Finding the biaxial strain in the (0001) plane that gives Nd2AlGaO6 (R-3) a chosen mean nearest-neighbour distance

For Nd2AlGaO6 (R-3), what biaxial strain in the (0001) plane gives a mean nearest-neighbour distance of 2.033 Å within 0.003 Å? Calculations with SevenNet-l3i5, done in SevenNet, will tell us. The calculations can only be run at the following settings: -1.5, 0, +1.5 and +3 %.

The first run, at 0 %, gives 2.017 Å.

The result so far is too low. Since stretching a crystal usually moves its atoms apart, the next setting should lie on the side that corrects this, so we ran +1.5 %, which gave 2.035 Å.

This result meets the target within the tolerance, so we stopped the search at this point.

If we interpolate between the runs, the setting for exactly 2.033 Å comes out at about +1.33 %.